Search for a target bulk modulus among crystals that contain germanium

Which of 10 crystals that contain germanium comes to a bulk modulus of 148.69 GPa, within 8.00 GPa, was determined through successive PBEsol calculations in the unnamed plane-wave code, one candidate per run. The volume per atom of each candidate is known from earlier calculations and is listed in the following table.

```
candidate	structure	volume per atom (Å³)
Ga2GeS	I-42d	21.912
Ir3Ge	I4/mcm	14.125
Co3Ge2	P-6m2	12.460
Ge2SnN4	Pm	13.601
ZnNiGe2	P-3m1	15.461
SiGeSn4N8	Pm	14.745
W5Ge3	P6_3/mcm	15.101
Ge2SnC3	Cm	13.196
Al3Ni4Ge	Im-3m	11.777
GeSn3Se8	C2	29.566
```

For crystals that contain germanium, earlier calculations indicate that the bulk modulus is mostly lower where the volume per atom is larger. The search made use of this.

Starting with W5Ge3, the calculation gives a bulk modulus of 253.33 GPa. Since the value exceeds the target, the next candidate is Ga2GeS, whose volume per atom is larger at 21.912 Å³. Its result is 62.03 GPa. As the value is below the target, ZnNiGe2 is chosen next for its smaller volume per atom of 15.461 Å³, and it gives 100.75 GPa. The search ended without a match. Taken together, the results and the rule that guided the search place the sought crystal at a volume per atom between 15.101 Å³ and 15.461 Å³, yet none of the remaining candidates falls within that interval. The closest value obtained was that of ZnNiGe2, at 100.75 GPa.